**The ionisation energy of films with (100) faces that contain oxygen: a targeted search**

The question addressed here is which of 13 films with (100) faces that contain oxygen reaches an ionisation energy of 6.3 eV, allowing a deviation of 0.2 eV. Candidates were calculated singly with r2SCAN in the unnamed plane-wave code.

Values of the mean nearest-neighbour distance from earlier calculations are available for all candidates and are shown in the table.

```
candidate        crystal structure    film  mean nearest-neighbour distance (Å)
Li2MgZrO4(100)               I-4m2   4.2 Å                                 2.05
BaY2NiO5(100)                 Immm   3.7 Å                                 2.17
HgSO4(100)                  Pmn2_1  16.4 Å                                 1.61
ThGeO4(100)               I4_1/amd  10.9 Å                                 1.85
ZrO2(100)                   P2_1/c  10.1 Å                                 2.04
Lu4S5O(100)                     C2  19.6 Å                                 2.42
Lu2Si3N4O3(100)            P-42_1m   7.6 Å                                 1.72
Ba2Sr2P2O(100)              I4/mmm   4.8 Å                                 2.78
AlGaO3(100)                   C2/m   6.0 Å                                 1.80
ThSeO(100)                  P4/nmm   4.0 Å                                 2.54
KLaTi2O6(100)                I-42m   8.2 Å                                 2.00
HfSnO4(100)                   Cmmm  13.6 Å                                 2.02
VSbO4(100)                   I-4m2   3.9 Å                                 1.79
```

In earlier results for films with (100) faces that contain oxygen, crystals with a larger mean nearest-neighbour distance have mostly shown a lower ionisation energy. This observation is used to choose among the candidates.

The value obtained for Li2MgZrO4(100), the starting candidate, is 5.5 eV.

To raise the result, a candidate with a smaller mean nearest-neighbour distance is needed. ThGeO4(100), at 1.85 Å, gives 7.3 eV.

Linear estimate from the last two points: target at a mean nearest-neighbour distance of about 1.96 Å. Closest remaining candidate: KLaTi2O6(100), at 2.00 Å. Result: 6.4 eV.

The result falls within the tolerance, so this crystal is the one that was looked for, and the search ends after three runs.